A target band gap sought within crystals that contain zinc

The aim is to identify, among 14 crystals that contain zinc, one whose band gap equals 0.555 eV within 0.100 eV. Each candidate is calculated separately in Quantum ESPRESSO using AM05. The calculations start from structures that had already been relaxed at the PBE level.

For all candidates, the mean atomic mass is available in advance, as shown below.

\begin{tabular}{lrr}
\hline
candidate & structure & mean atomic mass (u) \\
\hline
Zn4TeSe2S & Pm & 72.4 \\
Ca2ZnCdSe4 & P4/mmm & 71.7 \\
Mg3ZnO4 & P4/mmm & 25.3 \\
MnZn3 & P6\_3/mmc & 62.8 \\
Ca2ZnCdO4 & P4/mmm & 40.2 \\
ZnCu & CsCl type & 64.5 \\
MgZnHg2Te2Se2 & Pmm2 & 113.0 \\
Zn2SeS & P-4m2 & 60.4 \\
Mg3ZnO4 & Cm & 25.3 \\
Mg3ZnO4 & Pm-3m & 25.3 \\
Zn4CdTe5 & I-4m2 & 101.2 \\
ZnRh2O4 & spinel & 47.9 \\
Mg3ZnO4 & R-3m & 25.3 \\
HfZn4SnO8 & P2/m & 49.1 \\
\hline
\end{tabular}

The search is guided by earlier results for crystals that contain zinc: in these, a higher mean atomic mass is mostly accompanied by a smaller band gap. The initial calculation, for ZnRh2O4, returns 0.749 eV. Too high, so HfZn4SnO8 is tried next, with a higher mean atomic mass of 49.1 u. Its result is 1.507 eV. For HfZn4SnO8 the value moved in the wrong direction. This indicates that the mean atomic mass does not fully determine the result, and the search goes on. With the value too high, Zn4TeSe2S is chosen next for its higher mean atomic mass of 72.4 u. The calculation returns 0.577 eV. This crystal therefore meets the target of 0.555 eV within the tolerance and is the one sought.